Finding the biaxial strain in the (100) plane that gives Zr2TaMoC4 (C2/m) a chosen mean nearest-neighbour distance

The biaxial strain in the (100) plane is varied for Zr2TaMoC4 (C2/m). The aim is a mean nearest-neighbour distance of 2.2343 Å, with a tolerance of 0.0030 Å. VASP 6.6.1 computes each run with r2SCAN. We can run the calculation at -3, -1.5, 0, +1.5 and +3 %, and at no other setting.

The first run is at +1.5 %. It gives 2.2657 Å. The value so far is too high. We know that stretching a crystal usually moves its atoms apart. The next setting is therefore 0 %. It gives 2.2501 Å. A linear estimate puts the target at about −1.5 %. The closest setting we can use is −1.5 %. This yields 2.2349 Å. The target of 2.2343 Å is met within the tolerance. The search stops here.

Each run described above appears once in the next table. The rows follow the order of the calculations.

| strain (%) | mean nearest-neighbour distance (Å) |
|---|---|
| 1.5 | 2.2657 |
| 0 | 2.2501 |
| −1.5 | 2.2349 |